Finding a crystal with a given mean nearest-neighbour distance among crystals that contain yttrium

The search covers 15 crystals that contain yttrium. The goal is a mean nearest-neighbour distance within 0.04 Å of 2.42 Å, computed with PBE in VASP 6.6.1 for one candidate after another. The table lists the known mean atomic mass of every candidate.

| candidate | structure | mean atomic mass (u) |
|---|---|---|
| YSc2AlN4 | I4/mmm | 33 |
| YNi2 | cubic Laves | 69 |
| Li4Y3GaSe8 | R3m | 62 |
| LaY3Cl12 | P-6 | 52 |
| TmYAg2 | Heusler | 118 |
| YSc2Sb3 | Immm | 91 |
| YB5C | P4mm | 22 |
| Y2SeO2 | P-3m1 | 58 |
| NaYZnN2 | I4mm | 41 |
| YTaO4 | P2/c | 56 |
| Y2Sc5N7 | R-3m | 36 |
| Y2GaInSe6 | P-3m1 | 84 |
| Y3Sc3GaN7 | R3m | 41 |
| YAl4N5 | I4/m | 27 |
| YGaBi2 | P3m1 | 144 |

Earlier results for crystals that contain yttrium show that those with a higher mean atomic mass mostly have a larger mean nearest-neighbour distance. This guides the choice. Li4Y3GaSe8 is calculated first and gives 2.55 Å. The result lies above the target. A crystal with a lower mean atomic mass comes next, YTaO4 (56 u), and gives 1.99 Å. Since the value falls short of the target, we pick Y2SeO2, with a higher mean atomic mass of 58 u. Its result is 2.43 Å. This is the crystal the search was looking for. It took three runs.